Screening crystals that contain indium for a given elastic constant C12

The search looks among 9 crystals that contain indium for one with an elastic constant C12 of 54.06 GPa, within 1.00 GPa. Each candidate is calculated in turn with PBEsol+D3(BJ) in SIESTA 5.4.2. Earlier calculations give the formation energy of each candidate. The table below lists them.

| candidate | structure | formation energy (eV/atom) |
|---|---|---|
| GaIn3P4 | P-43m | -0.1791 |
| InSe | P-6m2 | -0.4450 |
| In3BP4 | P-43m | -0.0295 |
| AlIn5P6 | P3m1 | -0.1825 |
| GaInTe2 | R3m | -0.2297 |
| In2SeS | R3m | -0.5382 |
| GaInS2 | R3m | -0.6863 |
| InSb | zinc blende | -0.0026 |
| GaInSe2 | R3m | -0.4819 |

Among crystals that contain indium, a higher formation energy mostly goes with a higher elastic constant C12, according to earlier results. The search made use of this.

1. The first candidate is GaIn3P4. Its elastic constant C12 is 58.07 GPa.
2. This exceeds the target. GaInTe2 is chosen next, since its formation energy of -0.2297 eV/atom is lower. The result is 24.91 GPa.
3. A straight line through the two latest results points to a formation energy near -0.1852 eV/atom. AlIn5P6 has a formation energy of -0.1825 eV/atom, the closest among those left. The result is 53.72 GPa.

The crystal meets the condition. The search took three runs.